Picking a crystal by elastic constant C13 among crystals of space group P6_3/mmc

Which of 11 crystals of space group P6_3/mmc has an elastic constant C13 of 50 GPa, within 5 GPa? The elastic constant C13 is calculated with PBE in VASP, one candidate at a time.

For each candidate, the formation energy was obtained in earlier calculations. The values are collected here.

```
candidate,formation energy (eV/atom)
AlAuS2,-0.73
GaBiO3,-1.43
AlInSe3,-0.56
Li3P,-0.72
KLiS,-1.18
AlInTe3,-0.19
K3P,-0.22
CsHgSb,-0.39
CsLiS,-1.12
AlInS3,-0.71
AlInO3,-2.27
```

Earlier results for crystals of space group P6_3/mmc show that those with a higher formation energy mostly have a lower elastic constant C13, and this guides the choice.

1. The first candidate is GaBiO3, with an elastic constant C13 of 133 GPa.
2. That is too high, so the next candidate should have a higher formation energy: CsHgSb, with −0.39 eV/atom. It gives 6 GPa.
3. Next, a linear estimate from the last two results gives a formation energy of about −0.75 eV/atom, so AlAuS2 (−0.73 eV/atom) is calculated. It gives 48 GPa.

Since the result lies within the tolerance, the search is over and this crystal is the one sought.